I want to know at which biaxial strain in the (001) plane the minimum direct gap of Hf2TiSiO8 (Cmm2) comes to 2.046 eV, within 0.005 eV. To find out, I run LDA calculations in SIESTA 5.4.2. The geometries were fixed in advance by a relaxation with PBEsol, and these calculations used them as they were. The settings at which I am able to carry out runs are -3, -2, -1 and 0 %.

The first run, at -3 %, gives 2.131 eV.

Since I began at an extreme setting and the value was too high, every remaining candidate lies on one side of it. I therefore move to -1 % and obtain 2.046 eV. The result is close enough to the target, so I end the search after two runs.